How I found the strain along [111] under uniaxial stress for a chosen volume per atom in MnNi3 (Cu3Au type)

At what strain along [111] under uniaxial stress does MnNi3 (Cu3Au type) reach a volume per atom of 11.33 Å³, within 0.01 Å³? I worked it out with MACE-MPA-0 calculations in MACE. For this I'm restricted to runs at -2, -1, 0, +1 and +2 %.

First I tried +1 %. That gives 11.51 Å³. The result so far is too high, and stretching a crystal usually gives it more volume. That points to 0 %, and the run there gave 11.44 Å³. The straight line through the last two results hits the target around -1.6 %. The closest setting is -2 %, and that gives 11.33 Å³. That is within the tolerance, so I stopped there.

Here are all the runs I just described, in the order I made them:

```
strain (%)  volume per atom (Å³)
1                          11.51
0                          11.44
-2                         11.33
```